Calculations with PBEsol in VASP 6.6.1 were made to find at which pressure the volume per atom of In2Cu3Bi (Amm2) would come to 17.5 Å³, with a tolerance of 0.2 Å³. Only the settings 0, 2.5, 5 and 10 GPa were open to calculation.

The search began at 0 GPa, where the value came out at 19.0 Å³.

The value obtained so far was too high. Since pressure lowers the volume per atom, the next run used 5 GPa, which gave 17.8 Å³.

Moving further in the same direction, to 10 GPa, gave 16.9 Å³, since the last step had not gone far enough.

Although the target of 17.5 Å³ lay between the results of the adjacent settings 5 GPa and 10 GPa, neither result fell within the tolerance. 5 GPa came closest, giving 17.8 Å³. Interpolating linearly between the two results, the target would have been reached at about 6.7 GPa.

For reference, every run of this search is collected below in chronological order.

| pressure (GPa) | volume per atom (Å³) |
|---|---|
| 0 | 19.0 |
| 5 | 17.8 |
| 10 | 16.9 |